## Setting the density of WSiO5 (Pm) by varying the biaxial strain in the (001) plane

Which biaxial strain in the (001) plane gives WSiO5 (Pm) a density of 5.035 g/cm³, within 0.006 g/cm³? We address this with PBEsol calculations in VASP 6.6.1. Calculations are available only at 0, +0.5, +1 and +1.5 %.

The first run, at 0 %, gives 5.117 g/cm³. The result to date is too high. The next step follows from the fact that stretching a crystal usually lowers its density. Setting +0.5 % gives 5.076 g/cm³.

A linear estimate places the target near +1.00 %. The closest available setting is +1 %. The run gives 5.034 g/cm³. The target, 5.035 g/cm³, is thus met within the tolerance. In total the search took three runs.